Adjusting the biaxial strain in the (100) plane to set the minimum direct gap of CdCu2SiTe4 (I-42m)

The question was at which biaxial strain in the (100) plane the minimum direct gap of CdCu2SiTe4 (I-42m) would reach 0.92 eV, within 0.01 eV. Calculations with HLE16 in VASP were used to answer it. The calculations started from structures that had already been relaxed with HSE06. Calculations could be performed at -4.5, -3, -1.5 and 0 %, and at these settings alone.

The first run, at 0 %, gave 1.04 eV. The first run used the extreme setting at one end of the available range, and its value was already too high. Only settings on one side of it could therefore bring the value down, and the next run used -1.5 %, which gave 1.03 eV. Since the last step had moved toward the target without reaching it, the search went on to -3 %. This gave 0.99 eV. The last two runs, joined by a straight line, pointed to about -5.6 %. The next run was therefore made at -4.5 %, the nearest setting available, and gave 0.93 eV. With 0.93 eV at -4.5 %, the target was met, and no further runs were needed. The search had taken four runs.